Problem: find the pressure for which the calculated band gap of ZrSnSe2S2 (P-4) lies within 0.01 eV of 1.24 eV. Method: r2SCAN, in VASP. Only the following settings are available for runs: 0, 1.5, 3, 4.5 and 6 GPa.

The first run, at 0 GPa, gives 1.38 eV.

The result at the extreme setting exceeds the target, which leaves settings on a single side. Of these, 3 GPa is the next to run, and it returns 1.24 eV. That is within the tolerance, and the search is complete.